The biaxial strain in the (001) plane is sought at which AlGaO3 (Cm) has a mean nearest-neighbour distance of 1.8541 Å, with a tolerance of 0.0006 Å. Calculations with MACE-MPA-0 in MACE decide the question. Only the settings 0, +0.75, +1.5 and +2.25 % can be computed.

The search begins at 0 %, where the value obtained is 1.8412 Å. It is known that stretching a crystal usually moves its atoms apart. With the present value too low, the next run uses +0.75 % and gives 1.8452 Å. A straight line through the two most recent runs puts the target at roughly +2.42 %. The next run uses +2.25 %, the closest possible setting, and yields 1.8538 Å. With this result the target of 1.8541 Å is reached within the tolerance, and the search stops.